### Finding a crystal with a set density among crystals of space group P4/mmm

Among 11 crystals of space group P4/mmm, which reaches a density of 7.466 g/cm³ to within 0.200 g/cm³? VASP 6.6.1 calculations with LAK, one candidate at a time, will tell. For all candidates, the mean atomic mass is known in advance:

| candidate | mean atomic mass (u) |
|---|---|
| BaTi2PbO6 | 53.6 |
| Ba2TaSnO6 | 67.0 |
| TiAl2Ni | 40.1 |
| AlNi5As | 56.5 |
| CaMgHf2P4 | 68.2 |
| YGaN2 | 46.7 |
| HfNiSi2 | 73.3 |
| BaSrZr2O6 | 50.3 |
| CaCuO2 | 33.9 |
| HfTiN2 | 63.6 |
| Ga2PN | 46.1 |

The mean atomic mass serves as a guide here, since earlier results for crystals of space group P4/mmm show that a higher mean atomic mass mostly comes with a higher density.

YGaN2 comes first and gives 5.991 g/cm³. The value falls short of the target, so the next candidate has a higher mean atomic mass. AlNi5As, at 56.5 u, gives 7.574 g/cm³. The crystal fits the target 7.466 g/cm³. The search is finished.